A crystal with a mean nearest-neighbour distance of 2.934 Å, within 0.020 Å, was sought among 9 crystals that contain caesium. The mean nearest-neighbour distance was calculated for one candidate after another with PET-OMat-S+D3(BJ) in UPET.

The following table lists the mean atomic mass of each candidate, as already known:

```
candidate,mean atomic mass (u)
Cs2RbBiCl6 (Fm-3m),77.3
CsRbSn2Br6 (P4/mmm),93.5
CsRbMgSe2 (P-4m2),80.1
CsCl (rock salt),84.2
CsBr (rock salt),106.4
Cs2HfCl6 (Fm-3m),73.0
CsKMgSe2 (P-4m2),70.9
CsNaMgSe2 (P-4m2),67.6
CsSrCl3 (P1),65.4
```

The candidates were chosen with the help of earlier results for crystals that contain caesium, in which a higher mean atomic mass mostly goes together with a larger mean nearest-neighbour distance.

1. First, CsKMgSe2 was calculated, with a result of 2.976 Å.
2. To bring the result down, CsNaMgSe2 was taken next, as its mean atomic mass of 67.6 u is lower. It gave 2.921 Å.

This crystal is therefore the one that was looked for, and the search was ended there.